**Screening crystals of space group R3m by density**

We want to find, among 14 crystals of space group R3m, a crystal whose density is 6.10 g/cm³, allowing 0.10 g/cm³. The density is calculated for one candidate after another with PBE in VASP. We already know the mean atomic mass of all candidates, as follows.

| candidate | mean atomic mass (u) |
|---|---|
| AlGa4Sb3As2 | 82.10 |
| AlGa4As5 | 68.05 |
| GaIn4Sb2As3 | 99.73 |
| AlIn3As4 | 83.89 |
| Zn3PbS4 | 66.45 |
| MnHgSe2 | 103.37 |
| Ge3C | 57.48 |
| B5P4N | 19.20 |
| VGe2Sb | 79.49 |
| Al3GaSb3As | 73.86 |
| MgAl3InCdS8 | 42.07 |
| ZnPb3Te3Se | 143.59 |
| LiBTe2 | 68.24 |
| KLaTeS | 84.42 |

Earlier results for crystals of space group R3m show that those with a higher mean atomic mass mostly have a higher density, and this guides the choice. Our first choice is Al3GaSb3As. The result is 4.31 g/cm³. The value falls short, so we go to MnHgSe2, whose mean atomic mass of 103.37 u is higher. We obtain 6.11 g/cm³. The search is complete after two runs, since this crystal meets the requirement.